The aim is to find, among 11 crystals of space group P6_3mc that contain oxygen, a crystal whose formation energy is −1.621 eV/atom to within 0.040 eV/atom. Candidates were calculated one after another using PBEsol in Quantum ESPRESSO. The known mean atomic masses of the candidates are as follows.

| candidate | mean atomic mass (u) |
|---|---|
| TiSiO4 | 23.32 |
| SrReO3 | 64.37 |
| SiGe6O8 | 39.46 |
| SiSn6O8 | 57.89 |
| LiCoO2 | 24.47 |
| RePbO3 | 88.28 |
| BaPtO3 | 76.08 |
| MgSn4O5 | 57.91 |
| MgZn4O5 | 36.58 |
| Sc2SeSO | 43.39 |
| SiPb6O8 | 93.29 |

The selection is guided by earlier results for crystals of space group P6_3mc that contain oxygen: in these, a higher mean atomic mass mostly goes with a higher formation energy.

For SrReO3, the first candidate, the calculated formation energy is −1.971 eV/atom. The value lies below the target. BaPtO3, whose mean atomic mass is higher at 76.08 u, is therefore calculated next and gives −1.609 eV/atom. This is the crystal that was looked for, and the search concludes after two runs.